We looked for a crystal among 12 crystals of space group Cmcm whose transverse speed of sound is 4.150 km/s, with a tolerance of 0.090 km/s. Each candidate was calculated in turn with PBEsol in the unnamed code.

The table below lists the mean nearest-neighbour distance of each candidate, taken from earlier calculations.

| candidate | mean nearest-neighbour distance (Å) |
|---|---|
| ZrAl2O5 | 1.887 |
| CaTeO4 | 1.907 |
| SrBiBrO2 | 2.484 |
| SrBiIO2 | 2.528 |
| Ni2W | 2.513 |
| ScZnAu | 2.731 |
| Zr3AlN | 2.376 |
| ZrV2C | 2.261 |
| ThIr | 2.886 |
| Li2CrO4 | 1.747 |
| Ba2SrO3 | 2.604 |
| V3Mo | 2.545 |

To pick candidates, we used a trend from earlier results for crystals of space group Cmcm. There, a larger mean nearest-neighbour distance mostly comes with a lower transverse speed of sound.

1. The first candidate is Zr3AlN, and its transverse speed of sound comes out as 3.903 km/s.
2. That falls short of the target. Moving to a smaller mean nearest-neighbour distance, we tried ZrV2C at 2.261 Å, which gives 4.090 km/s.

This crystal fits the target of 4.150 km/s, and the search ends after two runs.